Locating the strain along [001] under uniaxial stress at which HfO2 (P4_2/nmc) reaches a set density

At which strain along [001] under uniaxial stress does the density of HfO2 (P4_2/nmc) reach 10.54 g/cm³, within 0.02 g/cm³? We answer this with PBEsol calculations in SIESTA 5.4.2. The setting can take the values -2, -1, 0, +1 and +2 %, and runs at intermediate settings are not possible.

The first run, at +1 %, gives 10.61 g/cm³. So far the result is too high. It is known that stretching a crystal usually lowers its density. This points to +2 % as the next setting, which yields 10.53 g/cm³. That meets the target of 10.54 g/cm³ within the tolerance. The search ends after two runs. An interpolation between the runs puts the exact value of 10.54 g/cm³ at about +1.88 %.